The task is to find a share of Zn replaced by Hg for ZnS (wurtzite). At that share of Zn replaced by Hg, the density should be 6.949 g/cm³, within 0.200 g/cm³. Calculations with PBEsol in VASP answer this. The settings at which a calculation may be performed are restricted to 0, 25, 50, 75 and 100 %.

Start at 50 %. The result is 6.192 g/cm³.

The result falls short of the target. A second run is needed to find the direction. At 0 % the value is 4.203 g/cm³.

The last two runs give a straight line. That line hits the target at roughly 69 %. So the next run is at 75 %. It yields 6.946 g/cm³.

The target is met within the tolerance. That ends the search after three runs.